**Finding the pressure that gives Si2GeC (Cm) a chosen mean nearest-neighbour distance**

At which pressure does the mean nearest-neighbour distance of Si2GeC (Cm) reach 1.993 Å, to within 0.006 Å? We answer this with PBE+D3 calculations in CP2K 2026.2. We can run the calculations at 0, 4, 8 and 16 GPa, and at no other settings.

We start at 0 GPa and obtain 2.045 Å. The value so far is too high. Since pressure usually brings the atoms closer together, the next run uses 8 GPa, which gives 2.004 Å. That moved toward the target but not far enough. The next run, at 16 GPa, gives 1.972 Å. No setting meets the target of 1.993 Å. The neighbouring settings 8 GPa and 16 GPa give results on either side of it, but neither falls within the tolerance. The closer one is 8 GPa, with 2.004 Å. A straight line between the two results reaches the target at about 10.7 GPa.